### BeGeTeC (I2_12_12_1): volume per atom against strain along [100] under uniaxial stress

At which strain along [100] under uniaxial stress does the volume per atom of BeGeTeC (I2_12_12_1) reach 16.57 Å³, within 0.01 Å³? Calculations with PBEsol in GPAW answer this. Runs are possible only at -2.4, -1.6, -0.8 and 0 %.

The search begins with a run at 0 %, which gives 16.60 Å³.

The value so far is too high. We know that stretching a crystal usually gives it more volume. This points to -0.8 % as the next setting. It gives 16.56 Å³.

This falls within the tolerance of the target value, 16.57 Å³. The search ends after two runs.